**Dependence of the mean nearest-neighbour distance of ZrCu (Cm) on the biaxial strain in the (001) plane**

This section determines the biaxial strain in the (001) plane that brings the mean nearest-neighbour distance of ZrCu (Cm) to 2.621 Å, to within 0.001 Å, using r2SCAN as implemented in VASP. Calculations are available only at the settings -1, -0.5, 0, +0.5 and +1 %.

The search begins at 0 %, where the result is 2.631 Å.
At this stage the value was too high. It is known that stretching a crystal usually moves its atoms apart. The search therefore turned to −1 %, and the result was 2.621 Å.
This meets the target of 2.621 Å within the tolerance, and the search concludes after two runs.